Calculations with PBE in VASP are used to find the pressure at which Nb2AsP (Pc) has a mean nearest-neighbour distance of 2.543 Å, within 0.003 Å. The available settings are limited to 0, 3, 6 and 12 GPa.

At 3 GPa, a value of 2.554 Å is obtained in the first run. The value obtained so far is too high. Since pressure usually brings the atoms closer together, 6 GPa was run next, and 2.541 Å was obtained. The result is close enough to 2.543 Å, so the search is ended. In total, two runs were made. An interpolation between the runs gives about 5.54 GPa for exactly 2.543 Å.